Identifying a crystal of suitable band gap among crystals with the wurtzite structure

The task is to identify which of 11 crystals with the wurtzite structure reaches a band gap of 1.795 eV within 0.100 eV. Calculations with r2SCAN+SOC in the unnamed code treat one candidate at a time.

For each candidate, the volume per atom is known from earlier calculations and is given below.

| candidate | volume per atom (Å³) |
|---|---|
| GeSn | 28.729 |
| ZnSe | 22.758 |
| GeC | 11.902 |
| AlN | 10.404 |
| CdTe | 35.285 |
| CdSe | 28.845 |
| GaN | 11.370 |
| InSb | 35.238 |
| HgSe | 29.265 |
| CdS | 25.377 |
| GaSn | 28.395 |

For crystals with the wurtzite structure, earlier results indicate that the volume per atom and the band gap mostly move in opposite directions: a larger volume per atom tends to accompany a smaller value of band gap. The choice of candidates follows this. The first candidate is InSb, with a band gap of 0.000 eV. To raise the value, the next candidate is CdS, with a smaller volume per atom of 25.377 Å³. Its result is 1.621 eV. A linear estimate from the last two results puts the target near a volume per atom of 24.319 Å³. The nearest remaining candidate is ZnSe (22.758 Å³), which yields 1.796 eV. This is the crystal that was looked for, and the search ends.